Finding the thickness of a film with (110) faces that sets the surface energy of CaO (rock salt)

Goal: the thickness of a film with (110) faces where CaO (rock salt)'s surface energy comes to 1.455 J/m², within 0.020 J/m². Calculations are done with PBE in CP2K. Runs are possible only at 3.4, 6.8, 10.2 and 13.7 Å.

We begin at 13.7 Å and get 1.530 J/m². The first value was too high, and it came from an end setting. Only one direction is open. The next run uses 10.2 Å and gives 1.518 J/m². This moved toward the target, but not far enough. The next run is at 6.8 Å. It gives 1.466 J/m². The result is close enough to 1.455 J/m². The search ends after three runs.